Goal: find the biaxial strain in the (010) plane at which Hf2Ti5IrSi8 (Pm) has a mean nearest-neighbour distance of 2.4974 Å (±0.0008 Å). All runs used r2SCAN in the unnamed plane-wave code. Runs are only available at 0, +1.2, +2.4 and +3.6 %.

A first run at +2.4 % gives 2.5095 Å. So far the result is too high. Because stretching a crystal usually moves its atoms apart, the setting moves to 0 %, which gives 2.4971 Å. That meets the target of 2.4974 Å within the tolerance, so no further runs are needed. Interpolated, the exact value 2.4974 Å falls at about +0.06 %.